### The pressure that gives YIr2Si2 (I4/mmm) a chosen maximum zone-centre phonon frequency without LO shift

For YIr2Si2 (I4/mmm), the maximum zone-centre phonon frequency without LO shift depends on pressure. The aim is a value of 552 cm⁻¹, within 2 cm⁻¹. The calculations are done with LDA in the unnamed plane-wave code. The settings at which a calculation may be performed are restricted to 0, 3, 6 and 9 GPa.

At 0 GPa, the first run yields 506 cm⁻¹. The first run used a setting at one end of the range. Its result was too low. Only settings on one side remain. The next run uses 6 GPa. It gives 537 cm⁻¹. A straight line through the last two runs reaches the target at about 8.9 GPa. The nearest available setting is 9 GPa. It gives 551 cm⁻¹. The target is met within the tolerance. That ends the search after three runs.